Which of 12 crystals of space group P3m1 has a minimum direct gap of 1.198 eV, within 0.070 eV? Candidates are calculated one at a time with PBE in Quantum ESPRESSO 7.5. For each candidate, the formation energy has been calculated before. These values are summarised in the table that follows.

```
candidate    formation energy (eV/atom)
Mg2Pb4SeS5                       -0.689
Ge2SnTe2Se                       -0.200
Al2Ga3In3P8                      -0.371
MgZn3Te4                         -0.546
LaAlO3                           -2.727
Mg6TeSe4S                        -1.203
CdPbSe2                          -0.481
LaSc2BiO6                        -2.743
GaSbN2                            0.252
LuY2ScO6                         -3.482
MgZn2Te3                         -0.594
MgZn2S3                          -1.019
```

Earlier results for crystals of space group P3m1 show that those with a higher formation energy mostly have a smaller minimum direct gap. This guides the choice among the candidates.

1. The first candidate is Al2Ga3In3P8, with a minimum direct gap of 0.805 eV.
2. Too low a result calls for a lower formation energy. The candidate Mg2Pb4SeS5, at -0.689 eV/atom, gives 1.654 eV.
3. From a straight line through the last two results, the target lies at a formation energy of about -0.518 eV/atom. The next candidate is MgZn3Te4, with -0.546 eV/atom. Its result is 1.200 eV.

This crystal meets the target within the tolerance. The search is complete.